## Finding the biaxial strain in the plane normal to [001] that gives BaH2 (P-3m1) the wanted pressure

Using PBE+D3(BJ) in the unnamed code, we look for the biaxial strain in the plane normal to [001] at which the pressure of BaH2 (P-3m1) equals 1.1 GPa to within 0.1 GPa. Keep in mind that calculations are available only at -2.23, -1.78, -1.49, +0.5, +0.61, +2.96 and +4.56 %, so the answer has to be one of these settings.

Starting at +4.56 %, we find -1.6 GPa. So far the result is too low. Recall that stretching a crystal lowers the pressure in it. Following that, we try +0.5 % next and obtain -0.2 GPa.

A linear estimate from the last two points puts the target near -3.27 %. We take the closest setting, -2.23 %, and obtain 1.1 GPa. The target is met within the tolerance, and the search is complete.